Search over the biaxial strain in the (111) plane for a specified band gap in Li2O (antifluorite)

For Li2O (antifluorite), we look for the biaxial strain in the (111) plane giving a band gap of 6.62 eV, accepting results within 0.01 eV. The calculations use HSE06@PBE in GPAW 26.7.0. The geometries used here were obtained from an earlier relaxation with PBEsol. Runs are possible at -1.6, -0.8, 0, +0.8 and +1.6 % and at no other setting.

We start at −0.8 %, which gives 6.68 eV.

The value is above the target. With only one point, the direction is not yet known, so the next run is at −1.6 %, giving 6.69 eV.

This moved away from the target. Going in the opposite direction, +0.8 % gives 6.63 eV.

That is within the tolerance of the target value, and no further runs are needed.